**How the biaxial strain in the (0001) plane must be set to reach the wanted maximum zone-centre phonon frequency without LO shift in Cu2TeSe (P-6m2)**

Problem: at which biaxial strain in the (0001) plane does the maximum zone-centre phonon frequency without LO shift of Cu2TeSe (P-6m2) reach 153.70 cm⁻¹, to within 0.80 cm⁻¹? This is answered by calculations with PBE in the unnamed code. The available settings are -3, -2, -1 and 0 %. Runs cannot be performed anywhere else.

Starting at 0 %, the calculation gives 169.97 cm⁻¹. The first run, at the outermost setting, gave a value that is too high. With that, the search can only move in one direction. Next comes −1 %, with a result of 163.59 cm⁻¹. A straight line through the two latest results meets the target near −2.6 %, so the next run is at −3 %: 153.41 cm⁻¹. This falls within the tolerance, which ends the search.

Below is a summary of every run, listed in the order in which it was done.

```json
[
  {"strain (%)": 0, "max. phonon at Γ, no LO shift (cm⁻¹)": 169.97},
  {"strain (%)": -1, "max. phonon at Γ, no LO shift (cm⁻¹)": 163.59},
  {"strain (%)": -3, "max. phonon at Γ, no LO shift (cm⁻¹)": 153.41}
]
```